Among 13 crystals of space group F-43m, I looked for one with a density of 4.499 g/cm³, give or take 0.300 g/cm³. Each candidate was calculated separately with MACE-MPA-0 in MACE. For each candidate, the mean atomic mass is already available:

\begin{tabular}{lr}
\hline
candidate & mean atomic mass (u) \\
\hline
SrDyCdSbO6 & 58.0 \\
LiMgPtSn & 86.3 \\
TiCO4 & 20.6 \\
BaInCuH6 & 35.7 \\
Si7SnC8 & 25.7 \\
ZrZnNi4 & 65.2 \\
GeSnO4 & 42.6 \\
InCuIr4O8 & 76.8 \\
SrCaFeBiO6 & 48.9 \\
TaAlCuAg & 94.8 \\
Al4GaCuO8 & 26.4 \\
LaHfAlPbO6 & 64.8 \\
NaClO4 & 20.4 \\
\hline
\end{tabular}

For crystals of space group F-43m, earlier results suggest that those with a higher mean atomic mass mostly have a higher density too. That helps narrow down which candidate to try.

First up: InCuIr4O8, with a density of 10.301 g/cm³. That's above the target. Next is Al4GaCuO8, whose mean atomic mass is lower at 26.4 u, and it gives 4.501 g/cm³. This crystal fits 4.499 g/cm³, which means the search is over after two runs.